This search covers 13 point defects in crystals that contain selenium and targets a change in volume per atom of -0.93 % within 0.20 %. The change in volume per atom is calculated for each candidate in turn, with optB88-vdW in CP2K.

For each candidate, the distance to the site's neighbours is already known from earlier calculations:

```
candidate,crystal structure,defect,mean distance to neighbours (Å)
ZrSnSe2S2,P2/m,12.5% P,2.65
InCuSe2,I-42d,12.5% Si,2.46
Cd6Se5S,Cm,20% Cl,2.80
WSeS,P3m1,8.33% As,2.56
Mo2SeS3,P3m1,"Cl-doped, cell of 24 atoms",2.54
TaNbTe2SeS,P3m1,"P-doped, cell of 36 atoms",2.47
TaWSeS3,P3m1,16.7% Sb,3.03
NbSn2Se3S3,P3m1,"Cl-doped, cell of 36 atoms",2.81
ZrTiSe4,P2/m,"La-doped, +2.4% biaxial strain in the (100) plane, cell of 24 atoms",2.91
TiPt2SnSe8,P3m1,"Sb-doped, cell of 48 atoms",2.79
WMoSe4,P-6m2,6.25% Sb,2.79
W2TeSe2S,P3m1,"As-doped, cell of 24 atoms",2.56
ReWMo2Se8,Imm2,6.25% P,2.43
```

Since earlier results for point defects in crystals that contain selenium mostly pair a larger distance to the site's neighbours with a larger change in volume per atom, we choose candidates accordingly. Cl-doped NbSn2Se3S3 comes first, and its change in volume per atom is 0.93 %. The value is above the target. The next candidate should have a smaller distance to the site's neighbours. WSeS with 8.33% As has 2.56 Å, and it gives -0.34 %. By a linear estimate the target lies at a distance to the site's neighbours of about 2.44 Å. ReWMo2Se8 with 6.25% P (2.43 Å) is the nearest candidate left and gives -1.93 %. Drawing a straight line through the latest two results gives a distance to the site's neighbours of about 2.51 Å. We calculate Cl-doped Mo2SeS3 (2.54 Å) and obtain -1.03 %. This is the crystal we were after, which completes the search.